At what share of Al replaced by In does the Debye temperature of AlN (zinc blende) come to 671.10 K, give or take 30.00 K? This search answers the question with PET-OMat-S+D3(BJ) calculations run in UPET. Runs are available at 0, 25, 50, 75 and 100 % and at no other settings.

At 100 %, the starting point, the calculation yields 376.55 K. With the starting setting at the edge of what is available and its result below the target, the search can only proceed in one direction. It moves to 75 %, where the calculation returns 456.86 K. From the last two results, a linear estimate places the target at roughly 8 %. The run at 0 %, the nearest available setting, yields 941.41 K.

At 50 %, the available setting closest to the linear estimate of 42 % from the last two runs, the result is 539.40 K. A straight line through the last two runs reaches the target at about 34 %. The nearest available setting is 25 %, which gives 686.29 K. The result is close enough to the target of 671.10 K, and no further runs are needed.